The question is which strain along [11-20] under uniaxial stress brings the uniaxial stress of C (R-3m) to −5.3 GPa, within 1.0 GPa. Calculations with GFN1-xTB in tblite answer it. The available settings are -1, -0.5, +0.5 and +1 %. No others can be run.

Run one is at +0.5 %. It gives 5.3 GPa. The value so far is too high. It is known that more stretching needs more tensile stress. This points to −0.5 %. The run there gave −5.4 GPa. The result lies within the tolerance. No further runs are needed. For an exact −5.3 GPa, interpolation between runs suggests about −0.491 %.